## Crystals of three elements: selection by effective electron mass

The task is to find, among 8 crystals of three elements, one with an effective electron mass of 1.118 mₑ to within 0.010 mₑ. Candidates are calculated one by one with mBJ in VASP 6.6.1. All structures used here had first been relaxed with rev-vdW-DF2. The table below lists the minimum direct gap for each candidate, taken from earlier calculations.

```
candidate        minimum direct gap (eV)
B2PN (Pmm2)                         2.23
AlB2N3 (Cm)                         4.18
Cd3SO6 (P2_1/m)                     2.12
B3AsN2 (Cm)                         2.31
ZnGeO2 (Cmc2_1)                     3.23
CdSnO2 (P4mm)                       1.72
ZnSnO2 (P4/nmm)                     1.46
GePbO2 (Cm)                         1.90
```

Within crystals of three elements, earlier work shows that a larger effective electron mass is mostly found together with a larger minimum direct gap, and candidates are chosen accordingly.

Starting with ZnSnO2, one obtains 0.374 mₑ.

The result falls short of the target. The next candidate is therefore ZnGeO2, whose minimum direct gap is larger at 3.23 eV, and it yields 0.402 mₑ.

The value lies below the target, so AlB2N3, whose minimum direct gap of 4.18 eV is larger, is calculated next, giving 1.121 mₑ.

The result falls within the tolerance of the target, so this is the crystal being sought.